This entry seeks, among 11 crystals that contain scandium, one with an elastic constant C33 of 373 GPa, within 10 GPa. The elastic constant C33 is calculated for one candidate at a time with PET-OMat-S in UPET.

The table lists the volume per atom for each candidate, known from earlier calculations.

| candidate | structure | volume per atom (Å³) |
|---|---|---|
| ErSc | WC type | 27.724 |
| Y4MgScRu2 | R-3m | 22.809 |
| ScMnCoMo | P4mm | 14.368 |
| YSc7N8 | P4/mmm | 11.975 |
| Sc4AlIn2N7 | R3m | 11.517 |
| ScWC2 | P6_3/mmc | 11.192 |
| Li2ScTiRh4 | R-3m | 14.184 |
| ScMn6Si3Sn3 | P-6m2 | 15.245 |
| ScTaPd2Si2 | R3m | 18.033 |
| YScN2 | I4_1/amd | 13.181 |
| Sc4GaN5 | R-3m | 11.186 |

In earlier results for crystals that contain scandium, crystals whose volume per atom is larger mostly had a lower elastic constant C33. The search follows this rule within the family.

The first candidate is ScTaPd2Si2, with an elastic constant C33 of 224 GPa. Since the result falls short of the target, ScWC2 follows, its volume per atom being smaller at 11.192 Å³. The result is 392 GPa. A straight line through the last two results puts the target at a volume per atom of about 11.966 Å³. Of the remaining candidates, YSc7N8 comes nearest (11.975 Å³) and gives 367 GPa. With this result, the crystal sought has been found, and the search stops after three runs.